To establish the biaxial strain in its plane that gives Ga2SeS (single layer) a minimum direct gap of 2.2 eV, within 0.1 eV, a series of MS2 calculations is run in GPAW. The underlying structures are those obtained from an earlier relaxation with PBEsol. Calculations are available only at 0, +1.5, +3 and +4.5 %.

A first calculation at 0 % yields 2.9 eV. A value that is too high at the very edge of the range leaves only one direction open. Accordingly, +1.5 % is tried next, with a result of 2.5 eV. A straight line through the last two runs reaches the target at about +2.6 %. The nearest available setting lies at +3 %, where the result is 2.2 eV. The value is thus close enough to the target of 2.2 eV, and the search concludes.